The aim is a crystal among 11 gallium-doped crystals that contain sulfur whose maximum gap near the Fermi level is 0.604 eV, within 0.050 eV. The maximum gap near the Fermi level is obtained with r2SCAN+rVV10 in the unnamed code for one candidate after another. Earlier calculations provide the distance to the site's neighbours of all candidates. They are listed here.

| candidate | crystal structure | defect | mean distance to neighbours (Å) |
|---|---|---|---|
| BeCd3Se2S2 | Cmm2 | Ga-doped, cell of 32 atoms | 2.4166 |
| MoS2 | P6_3/mmc | Ga-doped, cell of 24 atoms | 2.4387 |
| InS | Pnnm | Ga-doped, cell of 32 atoms | 2.4436 |
| PdGeS3 | C2/m | Ga-doped, cell of 30 atoms | 2.2714 |
| ZnCu2GeS4 | I-42m | Ga-doped, cell of 40 atoms | 2.2788 |
| Ge3SnSe3S | Pm | Ga-doped, cell of 32 atoms | 2.4631 |
| MgCu2SiS4 | Pmn2_1 | Ga-doped, cell of 32 atoms | 2.2638 |
| Cu2ZnSnS4 | Pmn2_1 | Ga-doped, cell of 32 atoms | 2.2916 |
| GeSnSeS | Pm | Ga-doped, cell of 32 atoms | 2.4666 |
| Pb3TeSeS | P3m1 | Ga-doped, cell of 24 atoms | 2.8736 |
| Pb3Se2S | Immm | Ga-doped, cell of 30 atoms | 2.9705 |

Earlier data on gallium-doped crystals that contain sulfur show that the maximum gap near the Fermi level is mostly smaller where the distance to the site's neighbours is larger. This holds for gallium-doped crystals that contain sulfur and directs the search.

The search starts with Ga-doped BeCd3Se2S2, which gives 1.512 eV. The target lies below this value, so Ga-doped Pb3TeSeS, at a larger distance to the site's neighbours of 2.8736 Å, is calculated next: 0.264 eV. With the value too low, the next candidate is Ga-doped GeSnSeS, with a smaller distance to the site's neighbours (2.4666 Å). It yields 0.607 eV. The target is met by Ga-doped GeSnSeS, at 0.607 eV, after three runs.